**Dependence of the minimum direct gap of AlIn2As2P (Cm) on the pressure**

For AlIn2As2P (Cm), the pressure is varied until the calculated minimum direct gap equals 1.218 eV within 0.040 eV. All runs use G0W0@PBEsol in VASP. The atomic positions and cell shapes were optimized in advance with another method, PBE. Calculations are available only at the settings 0, 2, 4 and 8 GPa.

A first calculation at 4 GPa gives a value of 1.416 eV.

The value is above the target, and one result alone does not indicate the direction to go. A second run at 0 GPa gives 0.989 eV.

A linear estimate from the last two results places the target near 2.1 GPa. The closest setting that can be used is 2 GPa, and it yields 1.214 eV.

Since this value is within the tolerance of the target value, no further runs are needed.